We want the strain along [0001] under uniaxial stress at which Ti (P6/mmm) has a volume per atom of 17.02 Å³. A tolerance of 0.02 Å³ is allowed. The runs use HSE06 in the unnamed code. The available settings are -1.5, -0.75, 0, +0.75 and +1.5 %. No other values can be run.

Starting at 0 % gives 16.92 Å³.

The value so far is too low. Since stretching a crystal usually gives it more volume, the next setting is +1.5 %. It gives 17.10 Å³.

From the last two runs, a linear estimate gives about +0.83 %. The closest setting we can use is +0.75 %. This gives 17.01 Å³.

That is close enough to 17.02 Å³. We stop here.

All runs so far are collected in the table below, in order.

| strain (%) | volume per atom (Å³) |
|---|---|
| 0 | 16.92 |
| 1.5 | 17.10 |
| 0.75 | 17.01 |